The question is at which share of Ti replaced by Ta the volume per atom of TiSi2 (Fddd) comes to 14.03 Å³, within 0.03 Å³. It is settled by PBEsol calculations run in the unnamed code. Possible settings: 0, 25, 50, 75 and 100 % only.

A first calculation at 75 % yields 14.18 Å³. Too high. With one point the direction is unknown, so the next run is at 25 %, giving 13.90 Å³. Following a straight line through the last two runs, about 48 % should hit the target. At 50 %, the nearest setting available, the result is 14.05 Å³. The search ends with this run, as the result lies within the tolerance.